Biaxial strain in the (0001) plane required for a target in-plane stress of TiTaC2 (R3m)

At which biaxial strain in the (0001) plane does the in-plane stress of TiTaC2 (R3m) reach -3.522 GPa, within 0.600 GPa? Calculations with PBE in CP2K 2026.2 answer this. Runs can be performed at -2, -1, +1 and +2 % and at no other setting.

First run: +2 %, with 5.857 GPa. So far the value is too high, and more stretching needs more tensile stress. This points to +1 %, which gives 3.028 GPa. By a straight line through the last two results, the target lies at about -1.3 %. Run at the nearest setting, -1 %: -3.218 GPa. The result is within the tolerance, so the search stops here, after three runs.